Which of 12 crystals of three elements has a reflectance at 589 nm of 68.3 % within 2.0 %? To answer this, the reflectance at 589 nm was calculated candidate by candidate using r2SCAN+rVV10 in VASP 6.6.1. The candidates and their band gaps, as obtained in earlier calculations, are as follows.

| candidate | structure | band gap (eV) |
|---|---|---|
| SnPb5O8 | P-1 | 2.83 |
| Mn3WO6 | R-3 | 1.01 |
| GeSn3O6 | R3 | 2.86 |
| KCdF3 | cubic perovskite | 3.73 |
| SiC2N4 | Pn-3m | 4.79 |
| PdGeS3 | C2/m | 1.32 |
| BiFeO3 | P4mm | 1.63 |
| CdGeSe | P3m1 | 0.00 |
| GeSnO3 | R-3 | 2.98 |
| CdHgS2 | P4/mmm | 0.00 |
| HgGeSe | P3m1 | 0.00 |
| ZnGeSe | P3m1 | 0.00 |

The choice of candidates relied on earlier results for crystals of three elements, in which the reflectance at 589 nm is mostly lower where the band gap is larger. For GeSnO3, the first candidate, the calculated reflectance at 589 nm is 14.1 %. The value lies below the target. CdGeSe, whose band gap is smaller at 0.00 eV, was calculated next and gives 69.7 %. With this result within the tolerance, the search is complete. It required two runs.